## Looking for the biaxial strain in the (0001) plane that gives GaAlN2 (R3m) the wanted strain normal to the plane

Goal for GaAlN2 (R3m): find the biaxial strain in the (0001) plane at which its strain normal to the plane reaches -0.3 %, within 0.1 %. We calculate this with r2SCAN in VASP. The available settings are limited to -1.6, -0.8, +0.8 and +1.6 %, and the answer must be sought among these.

First run at -1.6 %: 0.6 %. With the value too high and knowing that a crystal that is stretched in a plane usually gets thinner across it, we step over to -0.8 %. That run gives 0.3 %. The linear estimate says about +0.80 %. We ran the nearest available setting, +0.8 %, and got -0.3 %. This falls within the tolerance of the target, and the search ends after three runs.